Among 11 crystals that contain arsenic, a crystal with a band gap of 1.954 eV within 0.040 eV is sought. The band gap is obtained for one candidate after another from HSE06@PBE calculations in GPAW. All crystal structures had been relaxed with r2SCAN before the present calculations were made. The mean atomic masses of the candidates are known beforehand and are tabulated below.

<table>
<tr><th>candidate</th><th>structure</th><th>mean atomic mass (u)</th></tr>
<tr><td>Al3Sb2As</td><td>Imm2</td><td>66.6</td></tr>
<tr><td>Al4Ga2Sb5As</td><td>Cm</td><td>77.6</td></tr>
<tr><td>MgCdSi2As4</td><td>I-4</td><td>61.6</td></tr>
<tr><td>Al3In2As4P</td><td>Cm</td><td>64.1</td></tr>
<tr><td>Tl2SnBiAsS6</td><td>P3</td><td>91.2</td></tr>
<tr><td>MgSiAs2O8</td><td>Amm2</td><td>27.5</td></tr>
<tr><td>Zr2As3PS12</td><td>Pm</td><td>45.7</td></tr>
<tr><td>AlGa3As2P2</td><td>Cm</td><td>56.0</td></tr>
<tr><td>Al5InSbAs5</td><td>Pm</td><td>62.2</td></tr>
<tr><td>B4SbAsP2</td><td>Pmm2</td><td>37.7</td></tr>
<tr><td>CaZn2As2</td><td>P-3m1</td><td>64.1</td></tr>
</table>

The selection relies on a trend seen in earlier results for crystals that contain arsenic: those with a higher mean atomic mass mostly have a smaller band gap.

The first candidate is Al3Sb2As, whose band gap comes out as 1.619 eV. The result lies below the target, so MgCdSi2As4 is taken next because of its lower mean atomic mass of 61.6 u. It gives 1.831 eV. Drawing a straight line through the two most recent results gives a mean atomic mass of roughly 58.7 u. Among those left, AlGa3As2P2 (56.0 u) is nearest and yields 2.017 eV. The results to date indicate that the sought crystal would have its mean atomic mass in the range 56.0 u to 61.6 u. This follows from the rule that directed the search. Of the candidates still untried, none falls within this range. The best result obtained was 2.017 eV, for AlGa3As2P2.